Finding the share of P replaced by N at which AlGa4P5 (Imm2) reaches a wanted density

At which share of P replaced by N does the density of AlGa4P5 (Imm2) reach 4.97 g/cm³, within 0.09 g/cm³? We answer this with PBE calculations in VASP 6.6.1. Runs can be performed at 0, 20, 60, 80 and 100 %, but not at any intermediate setting.

The first calculation, at 0 %, yields 3.67 g/cm³. A value that is too low at an end setting leaves only one direction open. Moving that way, we try 20 % next and find 3.92 g/cm³.

We moved in the right direction but fell short, and try 60 % next. It gives 4.59 g/cm³. Drawing a straight line through the latest two points puts the target near 83 %. At 80 %, the closest setting, the result is 4.97 g/cm³. This lies within the tolerance, which completes the search.